Using PBEsol in Quantum ESPRESSO, calculate the volume per atom of 13 crystals of space group P-3m1 that contain tin one by one until one comes to 18.928 Å³ within 0.500 Å³.

The mean atomic mass of each candidate is already known:

```
candidate   mean atomic mass (u)
Ba3HfSn2O9                  64.8
Mn2CdSnO6                   43.7
Ba3ZrSn2O9                  59.0
CuPtSn2                    124.0
CdNiSn2                    102.1
Si5Sn                       43.2
Au3Sn2Sb4                  146.2
Ti3Fe6Sn2C                  60.7
NiAu3Sn4                   140.6
In4Au3Sn2                  143.1
In6Au2Sn                   133.5
Ag3Au5Sn8                  141.1
Ba3TiSn2O9                  56.1
```

For crystals of space group P-3m1 that contain tin, a higher mean atomic mass has mostly gone with a larger volume per atom in earlier results. This guides the choice here.

Run 1: Ti3Fe6Sn2C, with a volume per atom of 12.102 Å³.

Too low, so next a crystal with a higher mean atomic mass: CuPtSn2 (mean atomic mass 124.0 u), which gives 19.153 Å³.

This is the crystal sought (target 18.928 Å³). Search stopped after two runs.